# A worked search through crystals of three elements for a given mean nearest-neighbour distance

The task is to find which of 10 crystals of three elements has a mean nearest-neighbour distance of 2.07 Å, within 0.02 Å. For this, the mean nearest-neighbour distance of one candidate after another is calculated with MACE-MPA-0, using MACE.

The mean atomic mass of each candidate is already known and is listed in the following table.

```
candidate     structure  mean atomic mass (u)
NiCuRu             I4mm                    74
LiTaO3              R32                    47
Mg2Zn3O5           Imm2                    32
Ta5CN4             R-3m                    97
HfWC2            P4/mmm                    97
Na3PO4             Pnma                    20
CsNaSe     half-Heusler                    78
MgCr2O4          spinel                    27
ZrTiO4           P4/nbm                    34
TaNiB2             Pnma                    65
```

The choice of candidates can be guided by earlier results for crystals of three elements. In those, the mean nearest-neighbour distance was mostly larger when the mean atomic mass was higher.

1. The search is started with ZrTiO4. Its mean nearest-neighbour distance comes out as 1.94 Å.
2. A higher mean atomic mass should bring the value up, so LiTaO3 is chosen, with 47 u. Its result is 1.96 Å.
3. The result lies below the target. For this reason TaNiB2 is taken next, as its mean atomic mass is higher (65 u). A value of 2.00 Å is obtained.
4. This result is too low, so a crystal with a higher mean atomic mass is chosen next: NiCuRu, whose mean atomic mass is 74 u. It gives 2.54 Å.

Here a search is seen to end without a result. The guiding rule and the values obtained so far suggest that the wanted mean atomic mass lies between 65 u and 74 u. However, no remaining candidate has a mean atomic mass in this window, so no further run is made. The closest value, 2.00 Å, belongs to TaNiB2.